**Determination of the biaxial strain in the (001) plane that yields a prescribed maximum zone-centre phonon frequency without LO shift in SnO2 (rutile)**

The aim is a maximum zone-centre phonon frequency without LO shift of 788.4 cm⁻¹ for SnO2 (rutile), with a tolerance of 7.0 cm⁻¹. The required biaxial strain in the (001) plane is located by a series of rigid-ion Morse calculations in LAMMPS. The settings considered here are restricted to -3, -1.5, 0, +1.5 and +3 %.

The first run, at 0 %, yields 857.2 cm⁻¹. This value is too high, and a single run does not show in which direction to proceed, so a second run is made at −3 %. It gives 930.0 cm⁻¹. From a straight line through the two most recent results, the target is expected at about +2.8 %. The run is made at +3 %, the nearest available setting, and gives 791.2 cm⁻¹. The result is therefore sufficiently close to the target of 788.4 cm⁻¹, and no further runs were needed.